The aim is to find the biaxial strain in the (100) plane at which the volume per atom of NaNbO3 (P4/mbm) reaches 11.93 Å³, within 0.02 Å³. Calculations with PBEsol in VASP 6.6.1 are used to answer this. Runs can be performed at -1, -0.5, 0, +0.5 and +1 %, and at no settings in between.

We start at 0 %, where the calculation yields 11.86 Å³. At this point the result is too low. It is known that stretching a crystal usually gives it more volume. This points the search toward +1 %, where the value is 12.02 Å³. A straight line through the last two runs reaches the target at about +0.44 %. The nearest available setting is +0.5 %, which gives 11.94 Å³. The value is close enough to the target, and the search ends after three runs.